Using PBE in VASP 6.6.1, we search for the pressure at which the density of Cd4Te2SeS (Pm) lies within 0.010 g/cm³ of 5.442 g/cm³. The setting cannot be varied freely here, because results can be obtained at 0, 0.5, 1, 1.5 and 2 GPa and at no other values.

Our first run is made at 0 GPa, and it gives 5.324 g/cm³. So far the value is too low. Since pressure raises the density, the next setting should lie on the side that corrects this, and we therefore try 1 GPa, which gives 5.447 g/cm³. This falls within the tolerance, and with it the search ends after two runs in all. To hit 5.442 g/cm³ exactly, interpolation between the runs suggests a setting of about 0.959 GPa.